# Dependence of the density of InCuSeS (P3m1) on share of In replaced by Ga

Calculations with PBEsol in VASP serve to find the share of In replaced by Ga that brings the density of InCuSeS (P3m1) to 5.33 g/cm³, to within 0.02 g/cm³. Calculations are available only at 0, 33.3, 66.7 and 100 %, so the answer must be chosen from these settings.

In the first run, at 100 %, the value obtained is 5.01 g/cm³. A value below the target at the extreme first setting leaves only the settings on one side. Of these, 33.3 % comes next and yields 5.23 g/cm³. A straight line through the last two runs reaches the target near 3 %. The nearest available setting, 0 %, gives 5.32 g/cm³. The target of 5.33 g/cm³ is thereby reached within the tolerance, after three runs in total.